Target: an in-plane Young's modulus of 32.62 N/m, within 0.90 N/m, among 9 sheets that contain iodine. Candidates are calculated sequentially with MACE-MPA-0 in MACE 0.3.16.

Values of mean nearest-neighbour distance from earlier calculations are available for all candidates:

```
candidate,mean nearest-neighbour distance (Å)
SrIF,2.842
InBiPI,2.916
ZnI2,2.876
FeI2,2.854
BaSr3I4F4,2.857
Ba3SrI4F4,2.924
BaIF,3.027
CrGaS2I2,2.539
BaSrI2F2,2.886
```

Earlier results for sheets that contain iodine show that those with a larger mean nearest-neighbour distance mostly have a lower in-plane Young's modulus, and this guides the choice of the next candidate. We begin with CrGaS2I2, which gives 55.83 N/m. As the value exceeds the target, a crystal with a larger mean nearest-neighbour distance is chosen next. This is SrIF, at 2.842 Å, and the result is 43.46 N/m. The result lies above the target. We therefore move to a larger mean nearest-neighbour distance and try Ba3SrI4F4 (2.924 Å), which gives 32.56 N/m. As this falls within the tolerance, the search ends with this crystal after three runs.